We want the share of Ti replaced by Zr at which TiMo2 (Fmmm) has a lattice parameter a of 3.1654 Å, within 0.0010 Å. To find it, runs are made with PET-MAD-S 1.6 in UPET 0.3.1. Only the settings 0, 8.33, 12.5 and 25 % are available for calculation.

At 8.33 %, the starting point, the result is 3.1602 Å. The value is too low. A single run cannot tell us in which direction to move, so we try 25 % next, which gives 3.1689 Å.

A linear estimate from the last two runs puts the target at roughly 18.3 %. We therefore run at 12.5 %, the closest available setting, and obtain 3.1625 Å. Since 12.5 % and 25 % are adjacent settings whose results lie on opposite sides of 3.1654 Å, and neither is close enough, no setting satisfies the tolerance. The best available is 12.5 %, which gives 3.1625 Å. Linear interpolation suggests the target would lie at about 18.2 %.